The question here was which of the 11 crystals of four elements reaches a minimum direct gap of 2.4 eV to within 0.2 eV. I used PBE in GPAW and calculated the candidates one after the other. Before these calculations, I had relaxed the crystal structures with PBEsol.

I started from the known mean atomic mass of the candidates, listed below.

| candidate | structure | mean atomic mass (u) |
|---|---|---|
| BaAl2B2O7 | R32 | 27.1 |
| Ba2CuClO2 | R-3m | 67.6 |
| LuScSi2O7 | C2 | 35.3 |
| Cs4NiPdBi4 | C2/m | 153.3 |
| LuYH6O6 | P-6 | 26.1 |
| Ga2SiGeO7 | Cm | 32.0 |
| Ca2TiPtO6 | C2/m | 41.9 |
| CaMgC2O6 | R-3 | 18.4 |
| Bi3SbTe4Se2 | Cm | 141.7 |
| Ti2NiPtSn2 | R3m | 97.8 |
| Ba3HfAl2O8 | Cm | 55.2 |

Among crystals of four elements, a higher mean atomic mass mostly goes with a smaller minimum direct gap, according to earlier results. This helped me decide which candidate to try.

The search started with Ba3HfAl2O8, whose minimum direct gap turned out to be 3.1 eV. The value was too high. I therefore picked Ba2CuClO2, with a higher mean atomic mass of 67.6 u, and got 2.3 eV. I found that Ba2CuClO2 reaches 2.3 eV, which meets the target, so the search ended here after two runs.